The task: find, among 12 crystals of space group R3 that contain sulfur, a crystal whose formation energy equals -0.399 eV/atom to within 0.040 eV/atom. PBEsol calculations in GPAW handle one candidate at a time.

The mean atomic mass is known beforehand for every candidate, as the table shows.

```
candidate	mean atomic mass (u)
MgTiAs2S6	41.4
Ta3MoS6	83.1
Fe3SO6	29.6
Pt3Se4S2	107.2
Mg3Zn3Se2S4	46.3
Ag6BiPS6	77.1
Ag6AsPS6	67.5
MgTiBi2S6	68.2
Pt3Te3SeS2	123.5
Mg3SeS2	36.0
MgTiSb2S6	50.8
Ag6SbPS6	70.9
```

We let earlier results guide the choice: for crystals of space group R3 that contain sulfur, the formation energy is mostly higher where the mean atomic mass is higher.

The search begins with MgTiBi2S6 and obtains -0.853 eV/atom. The value lies below the target, so the next candidate has a higher mean atomic mass: Ta3MoS6 at 83.1 u, giving -0.947 eV/atom. Ta3MoS6 goes against the rule of thumb and moves away from the target. The mean atomic mass alone does not decide, and we go on. We need a higher mean atomic mass and take Pt3Te3SeS2, with 123.5 u. It returns -0.390 eV/atom. With this the target -0.399 eV/atom is reached, and this crystal is our answer. The search uses three runs.